Choice of biaxial strain in the (100) plane for a set volume per atom of Cd4HgTe3S2 (Cm)

Which biaxial strain in the (100) plane gives Cd4HgTe3S2 (Cm) a volume per atom of 32.195 Å³? The tolerance is 0.060 Å³. Runs with PBE in VASP 6.6.1 settle this. Only the settings -2, -1, 0, +1 and +2 % are available for runs.

Starting at +1 % gives a value of 32.310 Å³. The result up to now is too high. The relevant fact is that stretching a crystal usually gives it more volume. This points toward -1 %. At -1 % the value is 31.674 Å³. Between -1 % and +1 % the value passes the target. The setting 0 % is tried next. It yields 31.992 Å³. No available setting meets the target of 32.195 Å³. The two neighbouring settings 0 % and +1 % bracket it. Both results fall outside the tolerance. The nearest is +1 %, which gives 32.310 Å³. Linear interpolation puts the target near +0.6 %.